Screening crystals of space group Cm for a given transverse speed of sound

A transverse speed of sound of 3.99 km/s, within 0.08 km/s, is sought among 11 crystals of space group Cm. Candidates are calculated one after another with PET-OMat-S in UPET.

Earlier calculations provide the volume per atom of all candidates. They are collected in the table below.

| candidate | volume per atom (Å³) |
|---|---|
| Si3Ge2Pb3C4 | 18.091 |
| In3SbAsP | 30.798 |
| Sc3Al2InN6 | 10.837 |
| Ta5NbN6 | 11.596 |
| Al2In3SbAs4 | 28.325 |
| Cd5HgTe5S | 34.574 |
| AlIn4BAs5P | 25.035 |
| Sc4GaInN6 | 13.541 |
| YInB2N4 | 12.822 |
| TiTaSiGe | 16.148 |
| Al3GaIn2Sb5As | 30.992 |

Earlier results for crystals of space group Cm suggest a rule. A larger volume per atom mostly comes with a lower transverse speed of sound. Candidates were chosen with this in mind. The search starts with Al3GaIn2Sb5As. The result is 2.30 km/s. The value is too low. The search moves to a smaller volume per atom. TiTaSiGe, with 16.148 Å³, gives 2.59 km/s. The result is below the target. So the next candidate has a smaller volume per atom: Sc3Al2InN6, at 10.837 Å³. It gives 5.09 km/s. A straight line through the two latest results points to a volume per atom near 13.174 Å³. YInB2N4 has a volume per atom of 12.822 Å³, the closest among those left. The result is 2.81 km/s. From the last two results, a linear estimate gives a volume per atom of about 11.795 Å³. The next candidate is Ta5NbN6, with 11.596 Å³. It gives 3.73 km/s. Of the values computed in five runs, the one for Ta5NbN6 (3.73 km/s) came closest. By those results and the search rule, the wanted crystal should have a volume per atom between 10.837 Å³ and 11.596 Å³. No untried candidate falls there, so the search ends without a result.